Calculations with PBEsol in Quantum ESPRESSO 7.5 were used to determine at which pressure the Young's modulus of NiSi2 (fluorite) comes to 159 GPa, within 1 GPa. Runs are available at 0, 4, 8, 12 and 16 GPa and at no other settings, which means the setting in question can only be one of these.

At 12 GPa, the first value obtained is 161 GPa.

This is too high, and since one run alone does not show which way to go, a second run is made at 8 GPa, giving 155 GPa.

No available setting met the tolerance. The target 159 GPa lies between the results for 8 GPa and 12 GPa, which are neighbours among the settings, but neither came close enough. The nearer of the two is 12 GPa, at 161 GPa, and a straight line between the two results reaches the target at about 10.7 GPa.